Calculations in the unnamed code with r2SCAN give the effective hole mass of one candidate at a time. The search covers 8 crystals that contain germanium. The target is 0.26 mₑ, within 0.03 mₑ. The minimum direct gap of every candidate is known from earlier calculations. Here they are.

```
candidate,structure,minimum direct gap (eV)
Hf2GeO6,P-3m1,2.8
ZnGeAs2,I-42d,0.6
ZrMnIrGe,F-43m,0.8
GeC,R3m,3.6
Ge2C3,R-3m,0.4
SiGeSn2O8,P1,3.3
TiGeP2O,Cc,1.1
Zr3GeO8,Pmmm,1.6
```

A rule from earlier results applies to crystals that contain germanium. Those with a larger minimum direct gap mostly have a larger effective hole mass. So the minimum direct gap guides the choice. We start with Zr3GeO8. The result is 1.05 mₑ. That is too high. So a crystal with a smaller minimum direct gap comes next: Ge2C3, whose minimum direct gap is 0.4 eV. It gives 0.27 mₑ. It meets the tolerance. This crystal is the answer, found after two runs.